**Screening of crystals of space group Pc that contain nitrogen with respect to formation energy**

The aim was to find which of 11 crystals of space group Pc that contain nitrogen has a formation energy of -1.12 eV/atom to within 0.07 eV/atom. Candidates were calculated one after another with VASP 6.6.1 at the PBEsol level.

The following table lists the candidates together with their volume per atom, taken from earlier calculations.

```
candidate    volume per atom (Å³)
Zr2TaNbC2N2                 11.47
TaNbN2                      10.65
ScGaInN3                    13.63
ZnCd2WN4                    14.05
Ti3MoN2                     12.12
GaInAsN                     18.80
HfWN2O2                     10.72
MgZnSi2N4                   10.46
Li2GeSnN2O2                 11.97
Zn2SiGeN4                   10.79
ZrWN2O2                     10.88
```

For crystals of space group Pc that contain nitrogen, earlier results indicate that the formation energy is mostly higher when the volume per atom is larger. This relation was applied in selecting the candidates. The calculation for Zn2SiGeN4, chosen as the first candidate, yielded -0.63 eV/atom. The result lay above the target. Accordingly, a candidate with a smaller volume per atom was selected, namely MgZnSi2N4 (10.46 Å³), which gave -1.13 eV/atom. Agreement within the tolerance was thereby obtained, and the search among the crystals was ended after two runs.